### How I found the biaxial strain in the (001) plane for a chosen density in CoNi2IrSi4 (Pm)

I searched for the biaxial strain in the (001) plane at which the density of CoNi2IrSi4 (Pm) comes to 7.896 g/cm³, with a tolerance of 0.030 g/cm³, running PBEsol in VASP. Runs are only possible at -3, -1.5, 0, +1.5 and +3 %, so I'll stick to those.

I started at 0 % and got 8.043 g/cm³. The current value is too high. I went to +1.5 % because stretching a crystal usually lowers its density, and that run returned 7.917 g/cm³. That meets the target within the tolerance, after two runs.